We want the biaxial strain in the (001) plane at which Ga2In2SbAs3 (Cm) has a density of 5.64 g/cm³, to within 0.01 g/cm³, and we find it with PBEsol calculations in SIESTA 5.4.2. Only -4.5, -3, -1.5 and 0 % are available as settings for the runs.

A first calculation at -4.5 % yields 5.73 g/cm³. The value so far is too high. Since stretching a crystal usually lowers its density, the next setting to try is -3 %, which gives 5.64 g/cm³. This is close enough to the target of 5.64 g/cm³, and the search stops.